**Effective hole mass as a selection criterion for crystals of three elements**

Which of 9 crystals of three elements has an effective hole mass of 0.40 mₑ, within 0.06 mₑ? The effective hole mass is calculated for one candidate at a time with LDA in SIESTA 5.4.2. Before these calculations, the structures were relaxed with HSE06. For each candidate, the minimum direct gap has already been calculated. The values are as follows.

```
candidate,structure,minimum direct gap (eV)
SrSnO3,Pnma,1.901
MgCN2,R-3m,4.505
MgWN2,P6_3/mmc,1.683
AgGaS2,P3m1,1.045
ZnGeO3,R-3,2.724
SrCa4O5,C2/m,3.652
MgZnSe2,R3m,1.577
Mg3Hg2Se5,I-4m2,0.647
GaCuS2,I-42d,1.031
```

Within crystals of three elements, earlier work shows that a larger effective hole mass is mostly found together with a larger minimum direct gap, and candidates are chosen accordingly.

1. ZnGeO3 is taken first. Its effective hole mass is 2.26 mₑ.
2. With the result above the target, GaCuS2 follows, having a minimum direct gap of 1.031 eV, which is smaller. Its result is 0.39 mₑ.

That result is within the tolerance, and this crystal is therefore the one sought.